Finding the thickness of a film with (110) faces at which Li3ICl2 (I4/mmm) reaches a set ionisation energy

This search finds the thickness of a film with (110) faces that gives Li3ICl2 (I4/mmm) an ionisation energy of 6.53 eV, within 0.02 eV. Each run is an r2SCAN calculation in GPAW 26.7.0. No setting other than 5.5, 8.2, 11 and 13.7 Å can be run.

Run one, at 11 Å: 6.66 eV. This is too high, and a single run does not show which way to go. A second run at 13.7 Å gives 6.53 eV. This matches the target within the tolerance. The search ends here, after two runs.